We look among 9 crystals that contain antimony for one with a density of states near the Fermi level of 0.783 states/eV per atom, within 0.020 states/eV per atom. The candidates are calculated one after the other with TPSS, using VASP 6.6.1. The geometries were not relaxed with the method used here but beforehand with PBEsol. For each candidate we already know the mean atomic mass, as listed below.

```
candidate  structure  mean atomic mass (u)
GaInSbN         Pmm2                 80.08
AlInB2Sb4         Cm                 81.31
CrSb2           Pnnm                 98.51
CuSbSe2         P3m1                 85.81
CoSb2           Pnnm                100.82
AlSbSe2O2       Cmmm                 56.45
WSb2            Pnnm                142.45
AuSbAsCl         R3m                107.28
MoSb2           Pnnm                113.16
```

Among crystals that contain antimony, a higher mean atomic mass has mostly gone together with a higher density of states near the Fermi level in earlier results, and this is used to choose among the candidates.

For the first candidate, CrSb2, the density of states near the Fermi level comes out at 0.517 states/eV per atom. The result is below the target. We therefore move to a higher mean atomic mass and take MoSb2 (113.16 u), which gives 0.784 states/eV per atom. This is the crystal that was sought, so the search stops after two runs.